Among 13 crystals of four elements, we seek one with a formation energy of −0.348 eV/atom, allowing a deviation of 0.020 eV/atom. Each candidate is calculated separately with r2SCAN, using GPAW.

For every candidate, the mean atomic mass is known in advance and is listed in the following table.

| candidate | mean atomic mass (u) |
|---|---|
| CdHgSeS (P3m1) | 106.0 |
| ZrW3Si4Ge (Cm) | 92.0 |
| ZnInCuSe3 (Cm) | 80.1 |
| TiTaNb2Re4 (P2/m) | 144.9 |
| CdSnBiSb (I2_12_12_1) | 140.5 |
| SiGeS3O (P1) | 35.5 |
| ZrWSi2Ge2 (C2) | 79.4 |
| HfTiV2Mo8 (Pmm2) | 91.3 |
| Hf2AlW2C3 (P-3m1) | 98.5 |
| AlGa3Sb2As2 (Amm2) | 78.7 |
| HfNbW2Mo2 (Imm2) | 138.5 |
| CuPdSnBi (P3m1) | 124.4 |
| TiNbSi2Ge2 (F222) | 57.0 |

Since earlier results for crystals of four elements show that those with a higher mean atomic mass mostly also have a higher formation energy, the mean atomic mass served as a guide in choosing the next candidate.

1. The search begins with HfTiV2Mo8, and the calculation gives 0.133 eV/atom.
2. That result is too high, so the next candidate is a crystal with a lower mean atomic mass: TiNbSi2Ge2, whose mean atomic mass is 57.0 u. It gives −0.423 eV/atom.
3. Being below the target, this calls for a higher mean atomic mass. The next candidate is therefore AlGa3Sb2As2, whose mean atomic mass of 78.7 u leads to −0.340 eV/atom.

That result matches the target of −0.348 eV/atom, so this crystal is the one that was sought.